Using SevenNet-0 in SevenNet 0.13.0, we searched among 15 crystals of space group Imm2 for one whose formation energy is -0.640 eV/atom, allowing a deviation of 0.090 eV/atom, and calculated the candidates one by one.

Earlier calculations have already given the mean nearest-neighbour distance for every candidate, and these values are collected in the following table.

<table>
<tr><th>candidate</th><th>mean nearest-neighbour distance (Å)</th></tr>
<tr><td>LaScAl2O6</td><td>1.9739</td></tr>
<tr><td>Al2In3Sb5</td><td>2.7624</td></tr>
<tr><td>Si2Ge3Sn</td><td>2.4700</td></tr>
<tr><td>Mg2Zn2CdO5</td><td>2.0177</td></tr>
<tr><td>P3N5</td><td>1.6654</td></tr>
<tr><td>Si3SnO8</td><td>1.8023</td></tr>
<tr><td>Ga3PN2</td><td>2.0577</td></tr>
<tr><td>ZrHf2CN2</td><td>2.2784</td></tr>
<tr><td>Ir3Ru</td><td>2.6947</td></tr>
<tr><td>Y3AlInN5</td><td>2.3012</td></tr>
<tr><td>ZrNbCrN3</td><td>2.1340</td></tr>
<tr><td>Ta2AsP</td><td>2.5556</td></tr>
<tr><td>Hf2Ti2NbN5</td><td>2.1855</td></tr>
<tr><td>CsRbPdIBr5</td><td>2.8329</td></tr>
<tr><td>Si4Ge5Pb</td><td>2.4539</td></tr>
</table>

Within crystals of space group Imm2, earlier results show the mean nearest-neighbour distance and the formation energy rising together for the most part, with a larger mean nearest-neighbour distance mostly meaning a higher formation energy, and this informed the order of the search. A first calculation, for Hf2Ti2NbN5, yielded a formation energy of -1.636 eV/atom. This is too low, so we turned next to a crystal with a larger mean nearest-neighbour distance, namely Ta2AsP, whose mean nearest-neighbour distance is 2.5556 Å. It gave -0.684 eV/atom. The search therefore stopped with this crystal as the one being looked for.